Finding a target refractive index within crystals of space group I-4

The search covers 10 crystals of space group I-4. Goal: a refractive index of 2.606, within 0.020. Each candidate is run separately with PBEsol in the unnamed plane-wave code. Known from earlier calculations, the band gap values of the candidates are as follows.

| candidate | band gap (eV) |
|---|---|
| LiAgB2S4 | 1.87 |
| LiAl2AgSe4 | 2.01 |
| Zn2GaPN4 | 2.43 |
| K2GaInS4 | 2.18 |
| Na2CuPS4 | 2.07 |
| YV2InO8 | 2.03 |
| GaAg2BS4 | 1.55 |
| Li2GaInS4 | 2.53 |
| YScV2O8 | 2.47 |
| Na2GaInS4 | 2.23 |

The choice rests on earlier results for crystals of space group I-4. There, the refractive index is mostly lower where the band gap is larger.

Starting with LiAl2AgSe4 gives 2.475. Too low. A crystal with a smaller band gap comes next: LiAgB2S4, at 1.87 eV. It gives 2.614. The search ends here, after two runs. This crystal is the one sought.